**The band gap of HfPtS4 (P2/m) as a function of the biaxial strain in the (100) plane**

The target is a band gap of 0.65 eV for HfPtS4 (P2/m), with a tolerance of 0.01 eV. The setting to be varied is the biaxial strain in the (100) plane. All runs use optB88-vdW in CP2K 2026.2. Calculations are available only at the following settings: -3.6, -2.4, -1.2 and 0 %.

A first calculation at -1.2 % yields 0.72 eV.

The value is too high, but one run gives no direction. A further run at -2.4 % is needed. It yields 0.65 eV.

With 0.65 eV at -2.4 %, the target is met. The search is finished after two runs.